**Surface energy of ZrN (rock salt) as a function of thickness of a film with (110) faces**

This section determines the thickness of a film with (110) faces at which the surface energy of ZrN (rock salt) reaches 3.212 J/m², within 0.008 J/m², using LDA calculations in GPAW. Calculations are available only at the settings 4.8, 6.4, 8 and 9.6 Å.

The first run, at 6.4 Å, gives 3.162 J/m².
The result lies below the target. Since one run alone does not indicate the direction, a second run follows at 9.6 Å, giving 3.044 J/m².
The last step moved in the wrong direction, so the next run is made on the other side, at 4.8 Å. It gives 3.211 J/m².
This is within the tolerance, and the search ends after three runs.